The task is to find the shear strain between [001] and [010] at which the mean nearest-neighbour distance of BaHf2PbO6 (Pmm2) reaches 2.1656 Å, within 0.0006 Å. This is answered by calculations with PBEsol in VASP. Calculations can be carried out only at the following settings: 0, +2.25, +4.5 and +6.75 %.

A first run is made at 0 %. It gives 2.1768 Å. The first run, at the extreme setting, gave a value that was too high, which leaves only one direction open. The run at +2.25 % comes next and yields 2.1742 Å. The direction was correct but the step was insufficient. At +6.75 %, further along, the result is 2.1655 Å. This is within the tolerance, and the search ends here. Interpolated between the runs, the value 2.1656 Å itself lies at about +6.70 %.